### Search over biaxial strain in the (0001) plane for a target minimum direct gap of Si5SnC6 (R3)

Target: minimum direct gap of Si5SnC6 (R3) equal to 2.26 eV (tolerance 0.02 eV). Varied: biaxial strain in the (0001) plane. Method: PBEsol, VASP. The permitted settings are -1.6, -0.8, 0, +0.8 and +1.6 %. No other values can be requested.

A first calculation at 0 % gives 2.50 eV. The result is too high. A second point at -0.8 % is needed to establish the direction. It gives 2.38 eV. Fitting a straight line to the last two results puts the target near -1.60 %. The run at -1.6 %, the closest available setting, gives 2.26 eV. This value meets the target within the tolerance, and the search is finished after three runs.